**Finding the pressure that gives Li2NbBiO6 (R-3) a chosen minimum direct gap**

The task here is to find the pressure that brings the minimum direct gap of Li2NbBiO6 (R-3) to 1.68 eV, with a tolerance of 0.01 eV. The answer comes from calculations with PBEsol using VASP. The crystal structures were relaxed beforehand with PBE, a different method from the one used for these values. Calculations are available only at the following settings: 0, 2, 4, 6 and 8 GPa.

The search begins at 0 GPa, where the result is 1.53 eV.

Since the first run already sat at one end of the range of settings and its value was too low, the remaining candidates all lie on one side of it. Of these, 4 GPa comes next, and it gives 1.68 eV.

At 4 GPa we obtain 1.68 eV, which meets the target. In total the search needed two runs.